The aim is to find the biaxial strain in the (10-10) plane at which AuPd (R-3m) has a mean nearest-neighbour distance of 2.808 Å, within 0.002 Å. Method: PBEsol in VASP. Calculations can be done at -1.5, -1, -0.5 and 0 % and at no other setting.

The search starts at -1.5 %, with a result of 2.775 Å.

The current value is too low. It is known that stretching a crystal usually moves its atoms apart. This points to -1 %, and the run there gives 2.787 Å.

The last two results, joined by a straight line, hit the target at about -0.13 %. A run at 0 %, the nearest setting, gives 2.807 Å.

This is within the tolerance of the target, so the search ends.